**Which of the crystals of space group Cm has the wanted band gap?**

We looked for a crystal among 14 crystals of space group Cm whose band gap is 1.421 eV, with a tolerance of 0.200 eV. Each candidate was calculated in turn with MS2 in GPAW 26.7.0. We did not relax the structures in this step. They had already been relaxed with r2SCAN.

To guide the search, the table shows the known mean atomic mass of each candidate.

```json
[
  {"candidate": "Al5Sb2P3", "mean atomic mass (u)": 47.1},
  {"candidate": "Al8AsP7", "mean atomic mass (u)": 31.7},
  {"candidate": "ScZnCuSe3", "mean atomic mass (u)": 68.5},
  {"candidate": "Sc2HfGeO7", "mean atomic mass (u)": 41.2},
  {"candidate": "In8AsP7", "mean atomic mass (u)": 75.6},
  {"candidate": "AlGa3P4", "mean atomic mass (u)": 45.0},
  {"candidate": "Zn4Se3S", "mean atomic mass (u)": 66.3},
  {"candidate": "AlGaIn2As3P", "mean atomic mass (u)": 72.8},
  {"candidate": "Ga8AsP7", "mean atomic mass (u)": 53.1},
  {"candidate": "Sc2TiGeO7", "mean atomic mass (u)": 29.3},
  {"candidate": "LuScTa2O8", "mean atomic mass (u)": 59.2},
  {"candidate": "ZnGaCuSe3", "mean atomic mass (u)": 72.6},
  {"candidate": "TaWSi3Ge", "mean atomic mass (u)": 86.9},
  {"candidate": "Si4GeSn2C", "mean atomic mass (u)": 54.3}
]
```

Our choice was guided by earlier results for crystals of space group Cm, where those with a higher mean atomic mass mostly have a smaller band gap.

The first candidate is ZnGaCuSe3, and its band gap comes out as 0.297 eV. This is lower than we want, so we went to LuScTa2O8, whose mean atomic mass of 59.2 u is lower. We get 3.927 eV. Drawing a straight line through the two latest results, we expect the target near a mean atomic mass of 68.5 u. The closest remaining candidate is ScZnCuSe3 at 68.5 u, which gives 1.302 eV. This matches 1.421 eV within the tolerance, so the search is over.